The question addressed is at which strain along [0001] under uniaxial stress the minimum direct gap of Zn2TeSe (R3m) reaches 0.367 eV, within 0.007 eV. This is answered by PBEsol calculations in VASP. Runs are possible at 0, +1, +2 and +3 % and at no other settings.

A first run was made at 0 %, giving 0.505 eV. The first run was made at an end of the available range, and the value obtained was too high. Only settings on one side therefore remain, and +2 % is used next. A value of 0.414 eV is obtained. Drawing a straight line through the last two results gives about +3.0 % for the target. At +3 %, the nearest setting available, 0.362 eV was found. As the target is reached within the tolerance, the search is stopped. Three runs were made in all.

All runs described above are listed below in the order in which they were carried out.

| strain (%) | minimum direct gap (eV) |
|---|---|
| 0 | 0.505 |
| 2 | 0.414 |
| 3 | 0.362 |